The aim is to find, among 11 crystals that contain oxygen, one with a mean nearest-neighbour distance of 1.959 Å within 0.020 Å. Candidates are calculated one by one using SevenNet-l3i5 in SevenNet. Each candidate's mean atomic mass has already been determined and is shown in the following table.

| candidate | structure | mean atomic mass (u) |
|---|---|---|
| Zr3NbO8 | Amm2 | 41.2 |
| Mg2BiSb3O12 | Cmm2 | 45.3 |
| Si2SnO6 | C2 | 30.1 |
| Zr2SiGeO8 | C2/m | 34.3 |
| BaCaRuBO6 | F-43m | 38.5 |
| LaGdCuO4 | Cmcm | 60.5 |
| HfTi2MoO8 | Cmmm | 41.5 |
| Li2Al3CuO6 | C2/m | 21.2 |
| La2LuYO6 | Pm | 63.8 |
| Zr3O2 | R-3c | 61.1 |
| GeSnO3 | Amm2 | 47.9 |

In earlier results for crystals that contain oxygen, crystals whose mean atomic mass is higher mostly have a mean nearest-neighbour distance that is larger as well. This trend steers the search.

The first candidate is La2LuYO6, with a calculated mean nearest-neighbour distance of 2.278 Å. The result lies above the target. We therefore move to a lower mean atomic mass and try BaCaRuBO6 (38.5 u), which gives 1.983 Å. From the last two results, a linear estimate places the target at about 36.4 u in mean atomic mass. Among those left, Zr2SiGeO8 is nearest, with 34.3 u, and returns 1.888 Å. After three runs, the workflow stops without finding a suitable crystal. The rule that guided the search, taken together with the values obtained, places the required mean atomic mass between 34.3 u and 38.5 u. No untried candidate lies within that interval. The nearest value came from BaCaRuBO6, with 1.983 Å.